## Tuning the mean nearest-neighbour distance of AlBP2 (P-4m2) by shear strain between [110] and [001]

This section determines, by PBEsol calculations in GPAW 26.7.0, the shear strain between [110] and [001] for which the mean nearest-neighbour distance of AlBP2 (P-4m2) is 2.096 Å, within 0.001 Å. The setting can take only the values 0, +1.5, +3 and +4.5 %, and no others are available for calculation.

The first run, at 0 %, gives 2.112 Å. At the limit of the range the value obtained was higher than required. The search therefore moves inward to +3 %, for which the calculation gives 2.101 Å. A linear estimate from the last two runs places the target near +4.4 %. The closest available setting is +4.5 %, which gives 2.096 Å. The target of 2.096 Å is reached at +4.5 %, with a value of 2.096 Å. This completes the search after three runs.

A complete list of the runs, in the order in which they were made, is given in the table below.

```
strain (%)  mean nearest-neighbour distance (Å)
0                                         2.112
3                                         2.101
4.5                                       2.096
```